A target volume per atom of 17.909 Å³, with a tolerance of 0.060 Å³, is set for ZrHfMo4 (F-43m). The required pressure is located by calculations with r2SCAN+D3(BJ)-ATM+SOC in the unnamed plane-wave code. The available settings are limited to 0, 5, 10 and 15 GPa.

A value of 16.822 Å³ results from the initial run at 15 GPa.

The value obtained so far is too low. Since pressure lowers the volume per atom, 10 GPa was run next, and 17.161 Å³ was obtained.

The last two runs, joined by a straight line, point to about -1.0 GPa. The nearest setting that can be used is 0 GPa, where 17.950 Å³ is found.

This lies within the tolerance of the target, and the search is stopped here.